## Screening crystals of the Cu3Au type for a given transverse speed of sound

This section identifies which of 8 crystals of the Cu3Au type reaches a transverse speed of sound of 3.27 km/s to within 0.09 km/s. Each candidate is calculated in turn with PET-OMat-S in UPET. The table below gives the known mean atomic mass for every candidate.

```json
[
  {"candidate": "YPd3", "mean atomic mass (u)": 102.0},
  {"candidate": "Mg3Bi", "mean atomic mass (u)": 70.5},
  {"candidate": "MnCo3", "mean atomic mass (u)": 57.9},
  {"candidate": "PrTl3", "mean atomic mass (u)": 188.5},
  {"candidate": "LaPb3", "mean atomic mass (u)": 190.1},
  {"candidate": "VRu3", "mean atomic mass (u)": 88.5},
  {"candidate": "InAg3", "mean atomic mass (u)": 109.6},
  {"candidate": "Ni3Au", "mean atomic mass (u)": 93.3}
]
```

The choice of candidates follows a trend from earlier results for crystals of the Cu3Au type: a higher mean atomic mass mostly comes with a lower transverse speed of sound.

1. We start with InAg3, which gives 1.13 km/s.
2. The value is too low. We therefore turn to MnCo3, whose mean atomic mass is lower at 57.9 u, and obtain 3.94 km/s.
3. Drawing a straight line through the last two points gives a mean atomic mass of about 70.2 u for the target. Mg3Bi, with 70.5 u, is the nearest of those left and gives 1.27 km/s.

The results indicate that the wanted crystal should have a mean atomic mass between 57.9 u and 70.5 u, in line with the rule used to select candidates. None of the candidates not yet computed lies in this range. The closest value obtained was 3.94 km/s, for MnCo3, with 3.27 km/s as the target. The search comprised three runs in total.